Locating a crystal of a given minimum direct gap among crystals of space group Cm

The target is a minimum direct gap of 1.2 eV, within 0.1 eV, among 11 crystals of space group Cm. We evaluate the candidates singly with PBE in VASP 6.6.1.

The following table collects the volume per atom of the candidates, taken from earlier calculations.

```
candidate    volume per atom (Å³)
ZnCd3Te2Se2                 31.13
Y2ScBN4                     17.35
Ga5AsP4                     21.41
Al2InAsP2                   23.44
Sc2AlGaN4                   10.43
Mg2Cd2TeSe3                 29.94
Mg3BeO4                     10.80
ZrHf3O8                     14.76
MgZn3S4                     20.93
Lu3GaO6                     13.79
AlGaSbAs                    26.69
```

The search draws on earlier results for crystals of space group Cm, in which the minimum direct gap is mostly smaller where the volume per atom is larger.

For AlGaSbAs, the first candidate, we obtain a minimum direct gap of 0.3 eV. The value falls short, so we move to Ga5AsP4, with a smaller volume per atom of 21.41 Å³. It returns 1.2 eV. The calculation on Ga5AsP4 gives 1.2 eV, which meets the target of 1.2 eV. The search ends after two runs.